## Finding the strain along [110] under uniaxial stress for a set band gap in Si5Ge3 (P-43m)

At which strain along [110] under uniaxial stress does the band gap of Si5Ge3 (P-43m) come to 0.55 eV, within 0.01 eV? Calculations with r2SCAN in GPAW answer this. Only the settings -2.25, -1.5, -0.75 and 0 % are available for this search.

A first run at 0 % returns 0.71 eV. The first result, from a setting at the end of the range, lies above the target. The remaining settings all lie on one side, and the search picks −0.75 % from them. This run returns 0.63 eV. A straight line through the last two runs reaches the target at about −1.50 %. The nearest available setting is −1.5 %, and it gives 0.55 eV. The value falls within the tolerance of the target, which ends the search.

The table below lists every run described above, in the order of execution.

```
strain (%),band gap (eV)
0,0.71
-0.75,0.63
-1.5,0.55
```